## Looking through films that contain aluminium for a set value of band gap

Aim: find among 14 films that contain aluminium one whose band gap is 2.30 eV, within 0.09 eV. Candidates are run one by one with PBE+D3(BJ) in CP2K.

The table below gives the mean nearest-neighbour distance of every candidate, taken from earlier calculations.

```
candidate           crystal structure                     film  mean nearest-neighbour distance (Å)
GaAlSb2(11-20)                    R3m                    4.4 Å                               2.6404
Al3Ag(010)                       C2/m                    4.4 Å                               2.7431
AlCu(001)                           –   7 Å, Al at the surface                               2.5296
Al2GaB3P3N3(10-10)               P31m                   14.3 Å                               1.7366
AlAs(110)                 zinc blende                    8.1 Å                               2.4455
Al2GaN3(010)                     Imm2                   14.1 Å                               1.8752
Al3InCu(001)                        –  12 Å, In at the surface                               2.6599
AlAgSeS(010)                       Cc                   12.5 Å                               2.3555
Al2GaAs2P(010)                   Imm2                    6.0 Å                               2.4054
Al4Cu(001)                          –  12 Å, Al at the surface                               2.6301
La2Al3In3(0001)                     –   9 Å, In at the surface                               2.9639
AlGaBiAs(11-20)                   R3m                    6.5 Å                               2.5488
AlGaO3(0001)                      R-3                    8.8 Å                               1.8700
Al4As3P(10-10)                      –   14 Å, P at the surface                               2.3975
```

The choice is steered by earlier results for films that contain aluminium, in which mean nearest-neighbour distance and band gap mostly move in opposite directions, a larger mean nearest-neighbour distance going with a smaller band gap.

The calculation for AlGaO3(0001), the first candidate, gives 3.53 eV. Above target, hence a candidate with a larger mean nearest-neighbour distance: AlAgSeS(010), with 2.3555 Å, giving 1.80 eV. As the result is below the target, the next candidate should have a smaller mean nearest-neighbour distance. Al2GaN3(010), at 1.8752 Å, comes out at 2.32 eV. This crystal is the one sought, and the search ends.